Take InSe (C2/m). We change its biaxial strain in the (001) plane until the minimum direct gap is 0.97 eV, within 0.01 eV. The calculations are LDA, done in FLEUR. The geometries were fixed in advance. They had been relaxed with PBE+D3(BJ). There are runs at -1.5, -1, -0.5 and 0 %. Those are the only settings we can use.

The search begins at 0 %, which gives 0.87 eV. At the extreme setting used first, the computed value is too low. The remaining settings lie on a single side, and −1 % is taken next. It gives 0.97 eV. So −1 % is our answer. Its value of 0.97 eV lies within the tolerance. That took two runs.